# Tuning the mean nearest-neighbour distance of ZrZnP (P-62m) by strain along [0001] under uniaxial stress

The question is at which strain along [0001] under uniaxial stress the mean nearest-neighbour distance of ZrZnP (P-62m) reaches 2.542 Å, within 0.001 Å. I answer it with PET-MAD-S 1.6 calculations in UPET. Only the following settings can be run: -1.2, 0, +1.2 and +2.4 %.

My first setting was 0 %, which gives 2.557 Å.

That is too high, and one run does not tell me which direction to go, so I tried +2.4 % next. It gives 2.542 Å. That is within tolerance, so I stopped there.